## Screening crystals that contain boron for a given band gap

Using HSE06 in VASP, we calculate the band gap of 11 crystals that contain boron one by one until a value of 3.474 eV, within 0.200 eV, is found. The crystal structures had been relaxed with r2SCAN before these calculations.

The mean atomic mass of each candidate is already known and is listed below.

```
candidate   structure  mean atomic mass (u)
Sc2Al3B3N8         Pm                    20
GaIn4B3Sb8       P3m1                    96
B6O              R-3m                    12
In2BP3           P3m1                    56
GaInBP3          Imm2                    48
Sc3Al3B2N8         Pm                    22
AlBN2          Pmn2_1                    16
InB2As3          P3m1                    60
LiBS2           I-42d                    20
HfB2           P6/mmm                    67
KBe2BO3F2        R-3c                    17
```

Earlier results for crystals that contain boron link a higher mean atomic mass to a smaller band gap in most cases, and the candidates are chosen accordingly. The first candidate is InB2As3, with a calculated band gap of 0.000 eV. To raise the result, we select Sc3Al3B2N8, with a lower mean atomic mass of 22 u. Its value is 3.215 eV. This is below the target, so a crystal with a lower mean atomic mass is next: Sc2Al3B3N8, with 20 u. It gives 3.511 eV. Sc2Al3B3N8 meets the target with 3.511 eV, after three runs.